Search for the biaxial strain in the (001) plane that brings the volume per atom of HfGe3O8 (Cmmm) to 9.81 Å³, within 0.02 Å³. The values are calculated with PET-MAD-S 1.6 in UPET 0.3.1. Only the following settings are available: -3.6, -2.4, -1.2 and 0 %.

At −3.6 %, the first run gives 9.64 Å³. Because stretching a crystal usually gives it more volume and the current value is too low, the next setting to try is −1.2 %. This yields 9.95 Å³. A straight line through the last two runs reaches the target at about −2.3 %. The nearest available setting is −2.4 %. It gives 9.80 Å³. The tolerance is met. The search stops here.